This search covers 15 crystals of space group C2. The target is a minimum direct gap of 2.7 eV, within 0.2 eV. We run r2SCAN in VASP for one candidate at a time.

The table below shows the formation energy for each candidate. These values come from earlier calculations.

```
candidate   formation energy (eV/atom)
Mg2SiSnN4                       -0.929
Li4GeCO6                        -2.031
Zn3Si2GeP6                      -0.322
ZnGe2SnO7                       -1.790
Zr3Si3N8                        -1.385
Y2TaNbO8                        -3.561
B5As2P3                         -0.334
Si2CO6                          -2.328
Al5As2P3                        -0.699
Sc6GaInN8                       -1.637
LuInSi2O7                       -3.026
Zn2Ge2AsP3                      -0.269
Ga5As2P3                        -0.493
In5As2P3                        -0.378
Al3GaCd2S8                      -1.089
```

This rule holds for crystals of space group C2 in earlier results: if the formation energy is higher, the minimum direct gap is mostly smaller. It guides the search.

1. We start with Al5As2P3. Its minimum direct gap comes out as 2.2 eV.
2. Too low. We move to a lower formation energy and choose Al3GaCd2S8, whose formation energy is -1.089 eV/atom. The result is 3.1 eV.
3. A straight line through the last two results reaches the target at a formation energy of about -0.916 eV/atom. The nearest remaining candidate is Mg2SiSnN4, with -0.929 eV/atom. We get 2.8 eV.

This is the crystal we were looking for.